We searched 11 crystals that contain silver for a density of states near the Fermi level of 0.27 states/eV per atom within 0.03 states/eV per atom, calculating one candidate at a time with PW91 in VASP. Prior to these runs, each structure was relaxed with PBE. Candidates and their mean atomic mass, known beforehand:

```
candidate     structure  mean atomic mass (u)
K2CoAgF6          Fm-3m                    36
NiCuAg4Ge2         Pmm2                    87
GaCoAgSb         Pmn2_1                    90
AgAu               R-3m                   152
Ag3Au        Cu3Au type                   130
NiCuAg4Sb2         Pmm2                   100
NiCuAg4Sn2         Pmm2                    99
AlCoAgSb         Pmn2_1                    79
In2NiCuAg4         Pmm2                    98
AgSe        zinc blende                    93
VAg3         Cu3Au type                    94
```

For crystals that contain silver, earlier results mostly pair a higher mean atomic mass with a lower density of states near the Fermi level, and this guides the search. First up is In2NiCuAg4: 0.40 states/eV per atom. Above the target, hence NiCuAg4Sn2 next, whose mean atomic mass of 99 u is higher. Result: 0.35 states/eV per atom. Too high. Next is NiCuAg4Sb2, with the higher mean atomic mass of 100 u, giving 0.36 states/eV per atom. With NiCuAg4Sb2, the value went the wrong way, which shows that the mean atomic mass is not the only factor. We go on. Since the value is too high, we pick Ag3Au with its higher mean atomic mass (130 u) and obtain 0.28 states/eV per atom. That is within tolerance. This crystal is the one looked for, and the search ends.